We looked for the pressure that brings the mean nearest-neighbour distance of KBiF6 (P4_2/mcm) to 2.109 Å, with a tolerance of 0.003 Å, using WC in SIESTA. The calculations could be done at 0, 2, 4 and 8 GPa only.

We started at 0 GPa and got 2.119 Å. So far the value is too high. We know that pressure usually brings the atoms closer together, so the next step was 4 GPa, which gave 2.090 Å.

A straight line through the last two runs reaches the target at about 1.4 GPa. The nearest setting we can use is 2 GPa, and it gives 2.103 Å. In the end no setting worked. The settings 0 GPa and 2 GPa are neighbours, and 2.109 Å falls between their results, yet both miss the tolerance. The nearest is 2 GPa, giving 2.103 Å, and a linear interpolation puts the target at roughly 1.3 GPa.